**Finding the pressure that gives La2TiPbO6 (R-3) a target density**

At which pressure does the density of La2TiPbO6 (R-3) come to 7.31 g/cm³, within 0.02 g/cm³? Calculations with PET-MAD-S 1.6+D3(BJ) in UPET 0.3.1 answer the question. For this question, the data set offers runs at 0, 1.5, 3 and 4.5 GPa and nowhere else.

A first run at 0 GPa returns 7.09 g/cm³. Because the value is too low and pressure raises the density, the search chooses 1.5 GPa next. That run returns 7.20 g/cm³. From a linear estimate through the last two points, the target lies near 3.0 GPa. We take 3 GPa, the nearest setting, and get 7.31 g/cm³. This lies within the tolerance, so the search stops.